Goal: find a crystal among 11 crystals that contain tin with a minimum direct gap of 1.9 eV ± 0.1 eV. Each candidate gets its own PBEsol run in VASP. Earlier calculations give the volume per atom of every candidate, listed below.

```
candidate	structure	volume per atom (Å³)
ZrHfGeSnO8	I-4	10.830
TiSn3O8	C2/m	11.756
Mg2SnO4	I-42d	13.199
SnPbBi2O6	R-3	16.237
SnC2O6	C222	12.043
Zn3SnO4	Imm2	13.249
Zr3SnO8	C2/m	12.634
ZnSnAsP	I2_12_12_1	23.632
Si5Sn	Imm2	22.075
SnSiO4	R-3m	22.420
ZrPtSn2S8	C2/m	22.203
```

The choice leans on earlier results for crystals that contain tin, where a larger volume per atom has mostly meant a smaller minimum direct gap.

I started with Mg2SnO4, which gives a minimum direct gap of 2.1 eV.

Too high. Going to a larger volume per atom, I picked Zn3SnO4 (13.249 Å³), which gives 1.9 eV.

That matches the target of 1.9 eV, and the search is done after two runs.